To find the pressure that brings the lattice parameter b of Zr3TiO8 (Amm2) to 6.961 Å, within a tolerance of 0.005 Å, a sequence of PBEsol calculations was run with Quantum ESPRESSO. It should be kept in mind that the available settings are limited to 0, 4, 8 and 12 GPa.

At 0 GPa, the initial calculation yields 7.057 Å. The result so far was too high, and since pressure usually shortens the lattice parameters, the next run used 4 GPa, which gave 7.023 Å. Drawing a straight line through the last two points suggests roughly 11.3 GPa, so the run is made at the nearest setting, 12 GPa, which yields 6.958 Å. As this result falls within the tolerance around the target of 6.961 Å, the search stopped at this point.